### Finding the strain along [100] under uniaxial stress that sets the transverse strain of Ni2PdPt (C2/m)

Worked exercise: using SevenNet-l3i5 in SevenNet, determine the strain along [100] under uniaxial stress for which the transverse strain of Ni2PdPt (C2/m) equals 0.616 % to within 0.060 %. We are restricted to the settings -2, -1, +1 and +2 %, since runs are possible at these and at no others.

The opening run is made at −1 %, and it returns 0.314 %.

Our value is too low at this stage. Since a crystal that is stretched in one direction usually shrinks across it, the next setting to try is −2 %, and it gives 0.648 %.

We are within the tolerance, so the search is complete.